A search among crystals of space group F222 that contain germanium for a given lattice parameter b

The task is to find, among 11 crystals of space group F222 that contain germanium, a crystal with a lattice parameter b of 8.7043 Å, within 0.0100 Å. Candidates are calculated one at a time with r2SCAN in VASP 6.6.1.

The candidates and their known mean atomic mass are as follows.

| candidate | mean atomic mass (u) |
|---|---|
| TaSiGe | 93.9 |
| HfSiGe | 93.1 |
| TiTaSi2Ge2 | 71.7 |
| NbMoSi2Ge2 | 65.0 |
| TiSiGe | 49.5 |
| TiMoSi2Ge2 | 57.5 |
| TiNbGe4 | 71.9 |
| TiVSi2Ge2 | 50.0 |
| TaNbGe4 | 94.1 |
| TiTaGe4 | 86.6 |
| TiVGe4 | 64.9 |

Among crystals of space group F222 that contain germanium, those with a higher mean atomic mass have mostly had a larger lattice parameter b in earlier results, and the search uses this as a guide. The search starts with NbMoSi2Ge2, which gives 8.6286 Å. The value lies below the target, so TiNbGe4, whose mean atomic mass is higher at 71.9 u, is calculated next. It gives 8.6990 Å. The result agrees with the target of 8.7043 Å within the tolerance. The search ends with this crystal.